Question: which of 11 crystals of space group I-42d has a Young's modulus of 42.32 GPa, within 2.00 GPa? We calculate the Young's modulus one candidate at a time, using LDA in SIESTA. We already have mean nearest-neighbour distances for all candidates from earlier calculations. They are listed below.

| candidate | mean nearest-neighbour distance (Å) |
|---|---|
| MgCdS2 | 2.443 |
| CO2 | 1.390 |
| AgGaS2 | 2.334 |
| ZnSnAs2 | 2.475 |
| InAgSe2 | 2.597 |
| MgCdSe2 | 2.560 |
| AlAuTe2 | 2.643 |
| AlAgTe2 | 2.640 |
| GaAgTe2 | 2.647 |
| AgInTe2 | 2.732 |
| ZnGeAs2 | 2.436 |

We pick candidates using earlier results for crystals of space group I-42d. In that group, a larger mean nearest-neighbour distance mostly means a lower Young's modulus.

The search begins with AlAgTe2, which gives 49.85 GPa. The result is above the target. The next candidate should have a larger mean nearest-neighbour distance. We take GaAgTe2, whose mean nearest-neighbour distance is 2.647 Å, and get 51.03 GPa. The result for GaAgTe2 does not follow the trend. The mean nearest-neighbour distance is not the only thing that counts. Since the value is too high, we look for a larger mean nearest-neighbour distance. AgInTe2 has 2.732 Å. It gives 41.24 GPa. This is the crystal the search was after. It took three runs to find it.